Among 15 crystals of space group I4/mmm that contain aluminium, we look for one with a Fermi velocity of 3.61 ×10⁵ m/s, to within 0.40 ×10⁵ m/s. Calculations use PBE in VASP, one candidate per run.

The candidates and their volume per atom, as found in earlier calculations, are these:

| candidate | volume per atom (Å³) |
|---|---|
| AlAg3 | 17.1 |
| Al2Ga | 17.0 |
| AlTl2 | 27.1 |
| AlRh2 | 13.9 |
| Al2Cu | 14.7 |
| Li3Al | 16.9 |
| TaAl2Ag | 16.8 |
| Al2Co | 12.9 |
| NbAl2Ni | 14.7 |
| TaAl2Cu | 15.6 |
| AlCd2 | 21.1 |
| TaAl3 | 15.9 |
| Al2Mo | 15.4 |
| Al2Cd | 19.0 |
| TaAl2Ru | 15.5 |

Earlier results for crystals of space group I4/mmm that contain aluminium show that those with a larger volume per atom mostly have a higher Fermi velocity. We use this to guide the choice.

1. First up is Li3Al, which gives 6.65 ×10⁵ m/s.
2. The last value is too high. A smaller volume per atom points to NbAl2Ni, at 14.7 Å³, which gives 2.80 ×10⁵ m/s.
3. The linear estimate from the last two results points to a volume per atom near 15.2 Å³. The nearest remaining crystal is Al2Mo (15.4 Å³), which gives 3.06 ×10⁵ m/s.
4. Because the result is too low, TaAl3 is calculated next. Its volume per atom of 15.9 Å³ is larger, and it yields 3.47 ×10⁵ m/s.

This crystal meets the target, and the search ends after four runs.